For SiC (zinc blende), we search for the strain along [110] under uniaxial stress that brings the longitudinal speed of sound to 12.04 km/s, within 0.01 km/s. Each run uses PBEsol in Quantum ESPRESSO. The available runs use -2, -1, 0, +1 and +2 %, and nothing lies in between.

At −2 %, the first calculation yields 12.20 km/s.

The search starts at the end of the available range, but the value there is too high. As a result, every remaining candidate lies on one side, and 0 % comes next. It yields 12.10 km/s.

Drawing a straight line through the last two results, we expect the target at about +1.2 %. The closest setting we can use is +1 %, which yields 12.04 km/s.

This lies within the tolerance, so the search stops after three runs.